We look for the pressure that brings the lattice parameter a of SiGeSn2O8 (Cmmm) to 6.256 Å. A deviation of 0.003 Å is allowed. The method is rigid-ion Morse, in LAMMPS. We can run the calculation at 0, 2, 4 and 8 GPa only.

We begin at 0 GPa and get 6.286 Å. The value so far is too high. We know that pressure usually shortens the lattice parameters. So the next setting is 2 GPa. It gives 6.272 Å.

From the last two runs, a straight line puts the target at about 4.3 GPa. The nearest setting is 4 GPa. There we get 6.258 Å. The value lies within the tolerance, so we stop.